A series of PBEsol calculations with VASP 6.6.1 was used to identify the biaxial strain in the (001) plane at which the mean nearest-neighbour distance of CeZrNi4 (F-43m) comes to 2.58 Å, within 0.01 Å. Calculations are available only at the following settings: -3, -2, -1 and 0 %.

The first run, at −2 %, gives 2.55 Å.

It is known that stretching a crystal usually moves its atoms apart. As the value so far was too low, the search moved to −1 %, where the result was 2.58 Å. This agrees with the target of 2.58 Å within the tolerance, and the search ends after two runs.